Strain along [110] under uniaxial stress needed for a chosen density in NbAs (I4_1md)

This entry tracks a search for the strain along [110] under uniaxial stress that brings the density of NbAs (I4_1md) to 7.99 g/cm³, within 0.01 g/cm³, using r2SCAN calculations in GPAW. Bear in mind that we can only look at -2.25, -1.5, -0.75 and 0 %, since those are the settings for which runs can be done here.

Starting from -0.75 %, the first result is 7.96 g/cm³. The value so far is too low. Since stretching a crystal usually lowers its density, the next setting to try is -2.25 %, which gives 8.02 g/cm³. From the last two runs, a linear estimate places the target at about -1.50 %. At -1.5 %, the closest available setting, the result is 7.99 g/cm³. That meets the target within the tolerance, which ends the search after three runs.